This workflow searches 8 films with (11-20) faces that contain arsenic for one whose electron affinity equals 4.5 eV to within 0.1 eV, calculating candidates one after another with PBEsol+D3(BJ) in GPAW. A prior relaxation with PBE provided the crystal structures on which these calculations are based.

As a starting point, the workflow draws on earlier calculations of the band gap, listed here for every candidate.

| candidate | crystal structure | film | band gap (eV) |
|---|---|---|---|
| AlBAs2(11-20) | R3m | 13.0 Å | 0.21 |
| In2SbAs(11-20) | P3m1 | 9.0 Å | 0.86 |
| HgGeAsN(11-20) | P3m1 | 7.7 Å | 0.96 |
| GaInSbAs(11-20) | R3m | 4.4 Å | 1.20 |
| AlInAs2(11-20) | R3m | 8.4 Å | 1.20 |
| In2AsP(11-20) | R3m | 8.6 Å | 0.96 |
| Ga2InSb2As(11-20) | P3m1 | 8.8 Å | 0.74 |
| Al2SbAs(11-20) | R3m | 8.5 Å | 0.89 |

For films with (11-20) faces that contain arsenic, a larger band gap has mostly been found together with a smaller electron affinity in earlier results. The search uses this to decide which candidate to calculate next.

The first candidate is GaInSbAs(11-20), whose electron affinity comes out as 3.9 eV.

The result falls short of the target, so the search moves to AlBAs2(11-20), whose band gap of 0.21 eV is smaller. It gives 4.5 eV.

Since the result lies within the tolerance around the target of 4.5 eV, this crystal is the one sought, and the search is complete.